The aim is to find the share of Co replaced by Pt at which FeCo2Ni (R3m) has a lattice parameter a of 2.670 Å to within 0.010 Å. Each run is a PBE calculation in VASP 6.6.1. No settings other than 0, 25, 50, 75 and 100 % can be run.

We start at 25 % and obtain 2.579 Å.

With the value too low and only one point so far, the next calculation is placed at 0 %, which yields 2.491 Å.

By a linear estimate, the target lies at about 51 %. The next run uses 50 %, the nearest available, and gives 2.630 Å.

A straight line through the last two runs reaches the target at about 64 %. The nearest available setting is 75 %, which gives 2.672 Å.

With the result this close to 2.670 Å, within the tolerance, no further runs are needed. The search took four runs.

All runs described above are listed below in the order they were made.

<table>
<tr><th>share replaced (%)</th><th>a (Å)</th></tr>
<tr><td>25</td><td>2.579</td></tr>
<tr><td>0</td><td>2.491</td></tr>
<tr><td>50</td><td>2.630</td></tr>
<tr><td>75</td><td>2.672</td></tr>
</table>